Problem: find the biaxial strain in the (001) plane for which the volume per atom of NaNbO3 (Cmcm) equals 11.53 Å³ within a tolerance of 0.04 Å³. Calculations use SevenNet-0 in SevenNet. Consider only -4.5, -3, -1.5 and 0 %, since runs at any other setting are not possible here.

The run at 0 % returns 12.36 Å³.

With the value too high, the next setting is chosen on the side indicated by the fact that stretching a crystal usually gives it more volume. This is -3 %, and the result is 11.79 Å³.

A linear estimate based on the last two runs gives about -4.4 %. At -4.5 %, the nearest available setting, the result is 11.51 Å³.

This lies within the tolerance, and the search ends.